Finding the pressure at which the minimum direct gap of Mg2ZnCdO4 (R-3m) is 2.15 eV, within 0.02 eV, took several LDA (VWN) calculations in FLEUR, which I describe below. I should add that the structures used here had already been relaxed with r2SCAN. The settings open to us are 0, 5, 10 and 15 GPa, and no other values can be run.

I started at 0 GPa and got 1.79 eV. Because the run at the end of the range already gave too low a value, the remaining candidates all lay on one side of it. Of those, 5 GPa was next, and it gave 1.92 eV. From a linear estimate based on the last two runs, the target should lie near 13.8 GPa, so I went to the nearest available setting, 15 GPa, and got 2.15 eV. Since this lies within the tolerance, the search was complete after three runs.

Here are all the runs I just described, in the order I made them:

```
pressure (GPa)  minimum direct gap (eV)
0                                  1.79
5                                  1.92
15                                 2.15
```